### Band gap screening of crystals of space group P3m1 against a target value

Using the unnamed code with PBE0+D3(BJ), the band gap is calculated for candidates from 8 crystals of space group P3m1, one at a time, until one reaches 3.56 eV within 0.08 eV. The crystal structures were relaxed beforehand with PBEsol, a different method from the one used for the values here. The candidates, with their previously known mean atomic masses, are these:

| candidate | mean atomic mass (u) |
|---|---|
| Zn6TeSeS4 | 60.6 |
| Y3ScAl4In4N12 | 43.6 |
| WPN | 76.3 |
| Cd6TeSeS4 | 84.1 |
| YAlInN3 | 45.5 |
| YSc3Al4In4N12 | 40.0 |
| ScAlInN3 | 38.1 |
| Mg6TeSeS4 | 40.1 |

Previous results show a tendency, within crystals of space group P3m1, for a higher mean atomic mass to go with a smaller band gap. This informs the order in which candidates are examined.

Mg6TeSeS4 is taken first, and its band gap is 2.77 eV. With the value below the target, a candidate with a lower mean atomic mass is needed, and ScAlInN3 (38.1 u) gives 3.63 eV. With this the search is complete after two runs: this is the crystal required.